The volume per atom of MgSiO3 (R-3) depends on the strain along [0001] under uniaxial stress. Which strain along [0001] under uniaxial stress gives 8.77 Å³, within 0.01 Å³? PBEsol calculations in VASP are used to find out. Runs are available only at -2, -1, 0, +1 and +2 %.

The first run is at +2 %. It gives 8.97 Å³. The value so far is too high. Since stretching a crystal usually gives it more volume, the next setting is 0 %. It gives 8.84 Å³. A straight line through the two latest runs meets the target at about −1.1 %. At −1 %, the nearest setting, the run gives 8.77 Å³. This is within the tolerance. The search ends.